**The minimum direct gap across crystals that contain cadmium: looking for a given value**

This section searches 13 crystals that contain cadmium for one with a minimum direct gap of 1.144 eV. A deviation of 0.060 eV is allowed. Each candidate is calculated separately with r2SCAN in GPAW 26.7.0. We begin with known values. The following table gives the formation energy of each candidate from earlier calculations.

| candidate | structure | formation energy (eV/atom) |
|---|---|---|
| Cd3Te2Se | P3m1 | -0.6097 |
| MgCd2SeS2 | Imm2 | -1.0573 |
| BaCd2As2 | P-3m1 | -0.7938 |
| ZnCd2HgSe4 | Pm | -0.6411 |
| MgCd7Se2S6 | P3m1 | -0.9018 |
| Al3GaCd2S8 | C2 | -1.1023 |
| ZnCd2HgSe4 | P3m1 | -0.6354 |
| Cd3Se2S | R3 | -0.7734 |
| SrCdPF | P4/nmm | -2.0168 |
| Mg2BeCd2HgS6 | Pm | -1.0305 |
| Mg2BeCd2HgTe6 | Pm | -0.6210 |
| Cd3SeS2 | R3 | -0.7951 |
| Y2CdSe4 | spinel | -1.7979 |

Earlier results for crystals that contain cadmium show a trend. Those with a higher formation energy mostly have a smaller minimum direct gap. We use this to guide the choice.

1. The first crystal to be calculated is ZnCd2HgSe4 (Pm). It gives 0.679 eV.
2. The last result is below the target. So I looked for a lower formation energy. Mg2BeCd2HgS6 has a formation energy of -1.0305 eV/atom and gives 2.102 eV.
3. A straight line through the last two results puts the target at a formation energy of about -0.7683 eV/atom. Of the remaining candidates, Cd3Se2S comes nearest, with -0.7734 eV/atom. It gives 1.171 eV.

The target of 1.144 eV is met within the tolerance. The search over crystals took three runs.